We searched for the biaxial strain in the (010) plane that brings the density of TiTa3Mo4 (Cmm2) to 12.371 g/cm³ within 0.008 g/cm³, using PBEsol in GPAW 26.7.0. No setting other than -0.5, 0, +0.5 and +1 % can be run.

Starting at -0.5 %, we obtain 12.526 g/cm³. With the value too high and given that stretching a crystal usually lowers its density, the search continues at +0.5 %: 12.427 g/cm³.

A linear estimate from the last two runs puts the target at about +1.07 %, so we run the closest setting, +1 %, and get 12.366 g/cm³. That is within tolerance, so no further run is needed. The search took three runs.